# Finding the share of Hf replaced by Zr that gives Hf4Ni7Ge6 (Im-3m) a chosen lattice parameter a

What share of Hf replaced by Zr brings the lattice parameter a of Hf4Ni7Ge6 (Im-3m) to 7.865 Å? We accept anything within 0.002 Å and find it with SevenNet-l3i5 calculations in SevenNet. The settings we can run are 0, 25, 50, 75 and 100 %, and those are the only ones available to us.

Starting at 25 %, we get 7.843 Å.
Too low so far, and one run doesn't tell us the direction. We try 0 % next and get 7.832 Å.
Putting a straight line through the last two results puts the target at roughly 75 %. The closest setting is 75 %, and there we get 7.865 Å.
That is within the tolerance of the target, so the search ends here.